At which biaxial strain in the (0001) plane does the in-plane stress of Bi2TeI (R-3m) reach 0.24 GPa, within 0.02 GPa? Calculations with CHGNet 0.3.0+D3(BJ) in the chgnet package can answer this. Runs were possible at a fixed set of settings only. These were -1.5, -0.75, +0.75 and +1.5 %.

A first calculation at -1.5 % gives -0.20 GPa. It is known that more stretching needs more tensile stress. With the value too low, the search turns to +0.75 %. The result there is 0.10 GPa.

Draw a straight line through the last two points. It reaches the target near +1.80 %. At +1.5 %, the nearest option, the result is 0.24 GPa. Done. At +1.5 %, we get 0.24 GPa. In total, the search needed three runs.